The lattice parameter a of TaNbVN3 (P3m1) is to be brought to 3.019 Å, within 0.002 Å, by choosing the pressure. PBEsol calculations in VASP are used. Runs can be made at 0, 3, 6 and 12 GPa only.

The first run, at 0 GPa, gives 3.035 Å. The last result was too high. In general, pressure usually shortens the lattice parameters. This led to 6 GPa as the next setting, with a result of 3.018 Å.

This is close enough to the target. The search took two runs in all. Interpolating between the runs, exactly 3.019 Å corresponds to about 5.65 GPa.